A crystal with the wanted volume per atom, picked from crystals of three elements

Looking for a volume per atom of 30.53 Å³ within 1.00 Å³ among 16 crystals of three elements, calculating one candidate at a time with PBE in the unnamed code.

We already have the mean atomic mass for all candidates, listed here:

\begin{tabular}{lrr}
\hline
candidate & structure & mean atomic mass (u) \\
\hline
Hf2TiB2 & P6/mmm & 85.3 \\
NaBI4 & I-42m & 90.2 \\
MgZn3O4 & Cmmm & 35.6 \\
Ga4AsN3 & P-43m & 49.5 \\
K2SiB2 & Cmmm & 25.6 \\
Ba2Hf2O & P6/mmm & 129.5 \\
B2AsH2 & P6/mmm & 19.7 \\
GaAsSe3 & R-3 & 76.3 \\
Cd3HgSe4 & I-42m & 106.7 \\
NaReS2 & R-3m & 68.3 \\
BaAuSn & P4/mmm & 151.0 \\
LaNb4O & P4/mmm & 87.8 \\
Ga5InP6 & P4/mmm & 54.1 \\
NaAl3O & Pm-3m & 24.0 \\
ScSiS3 & P4/mmm & 33.8 \\
Ca3SiSe & P6/mmm & 45.5 \\
\hline
\end{tabular}

The choice is guided by earlier results for crystals of three elements, where a higher mean atomic mass mostly came with a larger volume per atom.

ScSiS3 goes first and gives 20.64 Å³. That falls short. Trying a higher mean atomic mass with NaReS2 (68.3 u) gives 18.18 Å³. Not what the rule of thumb predicted: NaReS2 is further off. Mean atomic mass isn't everything here. On to the next. Cd3HgSe4 follows, as its mean atomic mass of 106.7 u is higher and the last result was too low. The result is 29.96 Å³. This is the crystal we were looking for, found after three runs.